Among 11 crystals that contain cadmium, a crystal with a minimum direct gap within 0.100 eV of 3.288 eV is sought. Each candidate is calculated in turn with r2SCAN+rVV10, using VASP. All calculations start from structures relaxed with PBEsol. For all candidates, the mean atomic mass is known in advance:

| candidate | mean atomic mass (u) |
|---|---|
| Zn4CdS5 (R3m) | 53.42 |
| CdAs2 (I4_122) | 87.42 |
| Mg4CdS5 (I-4m2) | 36.99 |
| MgCdTe2 (I-42d) | 97.98 |
| Cd5HgSe3S3 (Cm) | 91.31 |
| GaInCdO4 (R3m) | 51.56 |
| Cd2SiGeN4 (P2_1) | 47.70 |
| ZnCdO2 (R3m) | 52.45 |
| Cd5Te4Se (R3m) | 115.14 |
| MgAl4CdO8 (F-43m) | 26.62 |
| CdSO4 (Pmn2_1) | 34.74 |

Earlier results for crystals that contain cadmium show that those with a higher mean atomic mass mostly have a smaller minimum direct gap. This trend guides the choice of candidates.

Starting with Cd5HgSe3S3, the result is 0.911 eV.

Below the target, the search moves to a lower mean atomic mass and takes Mg4CdS5 (36.99 u). This gives 3.248 eV.

The search ends with Mg4CdS5, whose value of 3.248 eV meets the target after two runs.